The question here is which of the 10 crystals of three elements comes to a Young's modulus of 483 GPa, to within 20 GPa. Calculations are done one candidate at a time, with PBEsol in the unnamed code. The table below lists the mean nearest-neighbour distance of each candidate, taken from earlier calculations.

| candidate | structure | mean nearest-neighbour distance (Å) |
|---|---|---|
| HfNbSi | Ima2 | 2.646 |
| Ga4AsP3 | Cm | 2.362 |
| KAg2Cl3 | Immm | 2.702 |
| TaWMo2 | F-43m | 2.744 |
| B2PN | Pmn2_1 | 1.673 |
| Hg3Te2S | P3m1 | 2.679 |
| Pb4Se3S | Pmmm | 3.008 |
| Cd3SeS2 | Imm2 | 2.539 |
| Si14GeSn | P-42m | 2.374 |
| B6PN5 | P31m | 1.611 |

For crystals of three elements, earlier results link a larger mean nearest-neighbour distance to a lower Young's modulus in most cases, so candidates were chosen with this in mind.

A first calculation for Hg3Te2S returns 37 GPa.

Too low. Moving to a smaller mean nearest-neighbour distance, the search takes B6PN5, at 1.611 Å, which returns 687 GPa.

To bring the value down, a candidate with a larger mean nearest-neighbour distance is needed. Ga4AsP3, whose mean nearest-neighbour distance is 2.362 Å, gives 126 GPa.

As the result falls short of the target, the next candidate has a smaller mean nearest-neighbour distance. B2PN (1.673 Å) yields 472 GPa.

This crystal meets the target within the tolerance, and the search finished after four runs.